To find the biaxial strain in the (0001) plane at which LaAgO2 (P-6m2) has a density of 6.7 g/cm³ within 0.1 g/cm³, runs at several settings are calculated with PBE in Quantum ESPRESSO 7.5. Calculations are available only at -4.5, -3, -1.5 and 0 %.

The search begins at 0 %, which gives 6.3 g/cm³. So far the value is too low. It is known that stretching a crystal usually lowers its density, and this points to -1.5 % as the next setting. The calculation there gives 6.4 g/cm³. That moved toward the target without reaching it. The next run goes further, to -3 %, and gives 6.5 g/cm³. Going further in the same direction, the next run is at -4.5 %, which gives 6.7 g/cm³. The result is within the tolerance, and with that the search is complete after four runs.